For MgZn4O5 (Cm), we look for the share of Zn replaced by Cd that gives a formation energy of −1.411 eV/atom within 0.020 eV/atom. The formation energy is calculated with PBEsol, using the unnamed code. The available settings are 0, 25, 50, 75 and 100 %. Values between them cannot be run.

The first run, at 0 %, gives −1.699 eV/atom. The result of the first run, made at the edge of the range of settings, was below the target. This leaves settings on one side only. Of these, 25 % is run next, with the result −1.598 eV/atom. A straight line through the last two runs reaches the target at about 71 %. The nearest available setting is 75 %, and it gives −1.410 eV/atom. This is within the tolerance, so the search ends.